The question here is which of 11 films with (010) faces has an ionisation energy of 5.150 eV, within 0.040 eV. The ionisation energy is calculated with PBE in GPAW 26.7.0, one candidate at a time. From earlier calculations, the mean nearest-neighbour distance of each candidate is already known. Here they are:

```
candidate         crystal structure    film  mean nearest-neighbour distance (Å)
Na2S(010)                      Pnma   6.5 Å                                2.669
Al2GaIn2As5(010)                 Cm   6.3 Å                                2.511
Al2AsP(010)                      Cm  17.9 Å                                2.397
Ge3TeSeS(010)                    Cm  10.0 Å                                2.542
GaCuAsCl(010)                    Cc  11.8 Å                                2.324
Ga2In3As5(010)                   Cm   8.5 Å                                2.554
Ge2TeS(010)                      Cm  12.1 Å                                2.528
SnPbTeS(010)                     Cm   6.6 Å                                2.736
AlGaInAs3(010)                 Imm2   4.2 Å                                2.470
GeSnTeS(010)                     Cm   8.4 Å                                2.620
GaInS3(010)                      Cm   7.6 Å                                2.340
```

The choice was guided by earlier results for films with (010) faces, where those with a larger mean nearest-neighbour distance mostly had a lower ionisation energy.

I started with SnPbTeS(010), which gave 4.461 eV. Too low, so the search moved to a smaller mean nearest-neighbour distance. The next candidate, Ge3TeSeS(010) with 2.542 Å, gave 4.980 eV. From the two latest results, a straight line suggests a mean nearest-neighbour distance of roughly 2.478 Å. Among the remaining candidates, AlGaInAs3(010) is closest with 2.470 Å. Its result was 5.222 eV. A straight line through the last two results puts the target at a mean nearest-neighbour distance of about 2.491 Å. Of the candidates left, Al2GaIn2As5(010) comes nearest, at 2.511 Å, and it gave 5.128 eV. Since that is close enough to 5.150 eV, this crystal is the one the search was meant to find, and the search ends after four runs.